To find a crystal among 12 films that contain arsenic whose work function is 4.3 eV, within 0.1 eV, we run PBEsol calculations in VASP for one candidate at a time.

The following table gives the mean nearest-neighbour distance of the candidates, as found in earlier calculations.

| candidate | crystal structure | film | mean nearest-neighbour distance (Å) |
|---|---|---|---|
| TaAsP(100) | C2/m | 8.0 Å | 2.508 |
| Pd3Sb2As4(001) | – | 9 Å, Sb at the surface | 2.472 |
| B7As5P2(110) | – | 12 Å, P at the surface | 2.016 |
| Sr2AgPtAs2(11-20) | P-6m2 | 6.5 Å | 2.669 |
| Al2SbAs(010) | Cm | 13.2 Å | 2.624 |
| AlGa2As2N(100) | I-4m2 | 5.6 Å | 2.194 |
| Ga5Sb4As(100) | I-4 | 4.8 Å | 2.654 |
| Al5SbAs2P2(010) | Imm2 | 6.0 Å | 2.423 |
| MoAs(11-20) | P6_3/mmc | 8.3 Å | 2.423 |
| Al2B2SbAs3(010) | Cm | 5.6 Å | 2.196 |
| Nb3Si3GeAs2(100) | – | 10 Å, Ge at the surface | 2.566 |
| SrMnCuAs2(100) | I-4m2 | 4.0 Å | 2.489 |

In earlier results for films that contain arsenic, the mean nearest-neighbour distance and the work function mostly move in opposite directions, those with a larger mean nearest-neighbour distance having a smaller work function. We follow this trend in choosing.

A first calculation for AlGa2As2N(100) yields a work function of 4.7 eV. The value lies above the target, so the next candidate should have a larger mean nearest-neighbour distance. We choose Al5SbAs2P2(010) (2.423 Å) and obtain 5.0 eV. Contrary to the rule of thumb, Al5SbAs2P2(010) takes us further from the target. The mean nearest-neighbour distance alone does not decide the outcome. Being above the target, this points to a larger mean nearest-neighbour distance, so we try Sr2AgPtAs2(11-20) at 2.669 Å. It yields 3.8 eV. From a linear estimate based on the last two candidates, a mean nearest-neighbour distance of about 2.567 Å should meet the target. The nearest remaining crystal is Nb3Si3GeAs2(100), with 2.566 Å, and its result is 4.6 eV. A linear estimate from the last two results suggests a mean nearest-neighbour distance near 2.605 Å. The closest remaining candidate is Al2SbAs(010), at 2.624 Å, which yields 4.2 eV. It matches the target of 4.3 eV, and the search stops with this crystal.